The question here is which biaxial strain in the (0001) plane sets the birefringence of La2O3 (P-3m1) to -0.014, within 0.003, and we answer it with r2SCAN calculations in the unnamed code. The available settings are -3, -1.5, 0, +1.5 and +3 %, and no others.

At 0 %, the first run yields -0.028.

To find the direction from a value that is too low, we add a run at −1.5 %, which yields -0.043.

A linear estimate from the last two runs places the target near +1.4 %. We run at +1.5 %, the closest setting available, and obtain -0.013.

This is close enough to the target of -0.014, which ends the search after three runs.